At which thickness of a film with (100) faces does the density of states near the Fermi level of VReSi4 (C2/m) reach 0.682 states/eV per atom, within 0.050 states/eV per atom? We answer this with LDA calculations in FLEUR MaX-R8.1. All calculations start from structures relaxed beforehand with PBE. In this exercise, calculations are limited to 3.9, 7.7, 11.6 and 15.4 Å.

At 3.9 Å, the first calculation gives 1.416 states/eV per atom. With 7.7 Å, the next run gives 0.701 states/eV per atom. This is the only direction left, because the first run used the last setting at one end of the range and its value was too high. That meets the target of 0.682 states/eV per atom within the tolerance, and the search ends.